Searching crystals of space group C2/m that contain oxygen for a wanted refractive index at 589 nm with excitons

In this part we want to find which of 10 crystals of space group C2/m that contain oxygen has a refractive index at 589 nm with excitons of 2.115, within 0.010. The refractive index at 589 nm with excitons is calculated for one candidate at a time with HSE06+BSE in VASP. The structures we used were relaxed beforehand with a different method, r2SCAN. Here is the mean atomic mass of each candidate, which is known before the search starts.

```
candidate  mean atomic mass (u)
NbInO4                     45.3
Lu2O3                      79.6
Al2O3                      20.4
Sc2Ge2O7                   31.6
Si3GeO8                    23.7
Ta2O5                      63.1
Ca2Nb2O7                   34.4
HfSi3O8                    32.6
TiSi3O8                    21.7
Lu2ScAlO6                  51.8
```

Previous results for crystals of space group C2/m that contain oxygen suggest that the mean atomic mass and the refractive index at 589 nm with excitons tend to rise together: a higher mean atomic mass mostly means a higher refractive index at 589 nm with excitons. We let this guide our choice. We started with HfSi3O8, which gives 1.915. The value is below the target, so we picked Ta2O5, which has a higher mean atomic mass (63.1 u). Its result is 2.092. That falls short of the target. Moving to a higher mean atomic mass, we tried Lu2O3 at 79.6 u, which gives 2.109. This crystal fits the target of 2.115, and the search ends after three runs.